The task is to determine the strain along [100] under uniaxial stress that brings the volume per atom of V2Al5 (P4/mbm) to 15.43 Å³ ± 0.01 Å³, by calculations with PBEsol in VASP. Runs can be performed at -1, -0.5, 0, +0.5 and +1 % and at no other settings.

The search begins at +0.5 %, which gives 15.51 Å³. It is established that stretching a crystal usually gives it more volume. With the value so far too high, the search continues at 0 %. The result is 15.46 Å³. A linear estimate from the last two results puts the target near -0.30 %. The closest setting available, -0.5 %, gives 15.41 Å³. The search ends without a match. Settings -0.5 % and 0 % are neighbours, and their results bracket the target of 15.43 Å³. Neither is within the tolerance. The nearest result is 15.41 Å³, from -0.5 %. Linear interpolation places the target at about -0.30 %.